We have 15 crystals of three elements and want the one whose minimum optical phonon frequency is 170 cm⁻¹, within 7 cm⁻¹. Each candidate gets its own PBE calculation in GPAW 26.7.0, one after another. Here is the bulk modulus for each candidate, taken from earlier calculations:

```json
[
  {"candidate": "LiCuCl2", "structure": "P3m1", "bulk modulus (GPa)": 36.1},
  {"candidate": "TaWC2", "structure": "P4/mmm", "bulk modulus (GPa)": 343.8},
  {"candidate": "Al3SbAs2", "structure": "I-4m2", "bulk modulus (GPa)": 60.4},
  {"candidate": "NbAlRu2", "structure": "Heusler", "bulk modulus (GPa)": 230.7},
  {"candidate": "ZnAl2Se4", "structure": "spinel", "bulk modulus (GPa)": 67.4},
  {"candidate": "TiNbRu2", "structure": "Heusler", "bulk modulus (GPa)": 225.0},
  {"candidate": "Si6SnC", "structure": "P-42m", "bulk modulus (GPa)": 90.5},
  {"candidate": "Cs2BrCl", "structure": "P4mm", "bulk modulus (GPa)": 13.5},
  {"candidate": "ZrTiN2", "structure": "P4/mmm", "bulk modulus (GPa)": 258.1},
  {"candidate": "GaAlSb2", "structure": "P3m1", "bulk modulus (GPa)": 47.7},
  {"candidate": "TiNbC2", "structure": "P4/mmm", "bulk modulus (GPa)": 280.4},
  {"candidate": "Li2AlAg", "structure": "Heusler", "bulk modulus (GPa)": 44.1},
  {"candidate": "Na3Li3Bi2", "structure": "P3m1", "bulk modulus (GPa)": 19.2},
  {"candidate": "Ta2NbGe6", "structure": "C222", "bulk modulus (GPa)": 150.2},
  {"candidate": "Si3GeSn2", "structure": "P3m1", "bulk modulus (GPa)": 59.8}
]
```

What guides the choice is a trend in earlier results for crystals of three elements: where the bulk modulus is higher, the minimum optical phonon frequency is mostly higher too. The first calculation is for NbAlRu2, and the result is 193 cm⁻¹. We're above the target, so we pick TiNbRu2, whose bulk modulus of 225.0 GPa is lower. That gives 169 cm⁻¹. So the search stops here, since this crystal is the one we were after, found after two runs.